**Finding a crystal with a target lattice parameter a among crystals of space group Fm-3m that contain oxygen**

We want to find, among 14 crystals of space group Fm-3m that contain oxygen, one with a lattice parameter a of 8.442 Å (within 0.020 Å). Each candidate is calculated in turn using LAK in VASP. The mean atomic mass is already known for every candidate, as listed below.

```
candidate	mean atomic mass (u)
Ba2MgTeO6	52.3
Sr2RuBiO6	58.1
Na2TaNbO6	41.6
Y6Al2O	67.0
Sr2HfPbO6	65.7
Ba2YTaO6	64.1
La2AlRuO6	50.2
SrCaRu2O6	42.6
Sr2TiPbO6	52.6
Ba2NiMoO6	52.5
Ba2CoMoO6	52.6
Ba2TaInO6	66.6
MgPb2TeO6	66.2
BaSrTi2O6	41.7
```

Earlier results for crystals of space group Fm-3m that contain oxygen suggest that a higher mean atomic mass usually goes with a larger lattice parameter a, and we use that to guide the choice.

For the first calculation I took SrCaRu2O6. The result is 7.928 Å. The value is below the target. A crystal with a higher mean atomic mass is needed, so I took Sr2TiPbO6 (mean atomic mass of 52.6 u), and it gives 8.208 Å. A straight line through the last two results puts the target at a mean atomic mass of about 61.0 u. Of the remaining candidates, Sr2RuBiO6 is closest, at 58.1 u, and it gives 8.443 Å. That is within tolerance, so this crystal is the answer to the search.